**Search over shear strain between [110] and [001] for a chosen phonon-limited hole mobility at 300 K of MgSe (rock salt)**

The task is to find the shear strain between [110] and [001] at which the phonon-limited hole mobility at 300 K of MgSe (rock salt) reaches 34.02 cm²/(V s), within 1.00 cm²/(V s). Each run is a PBEsol calculation in Quantum ESPRESSO. For the mobility, the bands were fitted to HSE06 in VASP, and the electron–phonon couplings come from a GGA in Quantum ESPRESSO. Only the settings 0, +1.8, +3.6 and +5.4 % are supported for runs.

The initial run is made at 0 % and gives 23.68 cm²/(V s).
With the first run at an end of the range and its value too low, only one direction is left to explore. The workflow continues with +1.8 %: 34.64 cm²/(V s).
With this result inside the tolerance, the workflow finishes after two runs.
Between the runs, interpolation gives about +1.70 % for exactly 34.02 cm²/(V s).